## Searching among crystals that contain magnesium for a given maximum zone-centre phonon frequency without LO shift

One at a time, 14 crystals that contain magnesium are calculated with PET-OMat-S in UPET 0.3.1 until one has a maximum zone-centre phonon frequency without LO shift of 777 cm⁻¹, within 30 cm⁻¹. The mean atomic mass of each candidate is already known:

<table>
<tr><th>candidate</th><th>structure</th><th>mean atomic mass (u)</th></tr>
<tr><td>MgInNi2</td><td>Heusler</td><td>64</td></tr>
<tr><td>Mg4WSiO8</td><td>P3m1</td><td>31</td></tr>
<tr><td>Mg5TeSeS3</td><td>R3m</td><td>42</td></tr>
<tr><td>Mg6AuSb</td><td>Amm2</td><td>58</td></tr>
<tr><td>MgZn4Se5</td><td>R3m</td><td>68</td></tr>
<tr><td>Ca2MgCdO4</td><td>P3m1</td><td>35</td></tr>
<tr><td>Mg2Cd2HgTe5</td><td>P3m1</td><td>111</td></tr>
<tr><td>MgHfOs2C4</td><td>P4mm</td><td>79</td></tr>
<tr><td>SrMgTeSe</td><td>R3m</td><td>80</td></tr>
<tr><td>MgMnF6</td><td>Fm-3m</td><td>24</td></tr>
<tr><td>MgAlAg2</td><td>Heusler</td><td>67</td></tr>
<tr><td>MgMnBi</td><td>half-Heusler</td><td>96</td></tr>
<tr><td>MgCu2SnTe4</td><td>I-4</td><td>98</td></tr>
<tr><td>Mg2HgTe3</td><td>Imm2</td><td>105</td></tr>
</table>

For crystals that contain magnesium, earlier results link a higher mean atomic mass to lower values of maximum zone-centre phonon frequency without LO shift in most cases, which guides the choice of candidate.

Calculated first, MgMnBi gives 201 cm⁻¹. That is too low, so a crystal with a lower mean atomic mass comes next: Mg5TeSeS3, with 42 u. It gives 379 cm⁻¹. Too low. Moving to a lower mean atomic mass, the next candidate is Mg4WSiO8 (31 u), which yields 860 cm⁻¹. A linear estimate from the last two results points to a mean atomic mass of about 33 u. The nearest remaining candidate is Ca2MgCdO4, at 35 u, which gives 614 cm⁻¹. After four runs, the search ends without a match. The mean atomic mass sought lies between 31 u and 35 u, and none of the remaining candidates has a value there. The nearest was Mg4WSiO8's, at 860 cm⁻¹.